Tuning the in-plane stress of Zr4HfV2N7 (Cm) by biaxial strain in the (001) plane

For Zr4HfV2N7 (Cm), we look for the biaxial strain in the (001) plane that gives an in-plane stress of 10.09 GPa within 1.00 GPa. The in-plane stress is calculated with PBEsol, using VASP. Only the following settings can be used in a run: -2, -1, +1 and +2 %.

Run 1 is at +1 % and gives 5.34 GPa.

The next run uses +2 % and gives 10.08 GPa. This choice follows from two facts: the value so far is too low, and more stretching needs more tensile stress.

The value is close enough to the target of 10.09 GPa, so no further run is needed.